Find the biaxial strain in the (001) plane at which AlP (zinc blende) has a volume per atom of 20.46 Å³, within 0.02 Å³. The runs use PET-MAD-S 1.6+D3(BJ) in UPET. The available settings are limited to -1, -0.5, 0, +0.5 and +1 %.

Start at -0.5 %: the result is 20.14 Å³. Because stretching a crystal usually gives it more volume, a result that is too low calls for 0 % next. It gives 20.24 Å³. A straight line through the last two runs reaches the target at about +1.10 %. The nearest available setting is +1 %, which gives 20.45 Å³. This lies within the tolerance, so the search ends after three runs.